The question here is at which pressure the minimum direct gap of SnO (Cmc2_1) reaches 1.38 eV, within 0.01 eV. Calculations with PBE+D3(BJ) in VASP are used to answer it. Calculations are available only at the following settings: 0, 0.5, 1 and 2 GPa.

The first run, at 0 GPa, gives 1.52 eV. Starting at the limit of the range, the first run gave too high a value. The remaining settings all lie on one side of it. Of these, 1 GPa comes next. Its run gives 1.47 eV. Since the last step helped but fell short, we take a further step to 2 GPa, which gives 1.39 eV. This is within the tolerance, so the search ends here after three runs.